At which biaxial strain in the (0001) plane does the volume per atom of Ta2W2MoN5 (P3m1) reach 10.64 Å³, within 0.02 Å³? Calculations with PET-MAD-S 1.6 in UPET answer this. Runs could be performed at 0, +0.8, +1.6 and +2.4 % and at no other settings.

The first run, at +0.8 %, gives 10.51 Å³. Here the value was too low, and stretching a crystal usually gives it more volume. The next setting chosen on that basis was +1.6 %, giving 10.63 Å³. The result falls within the tolerance, which concluded the search.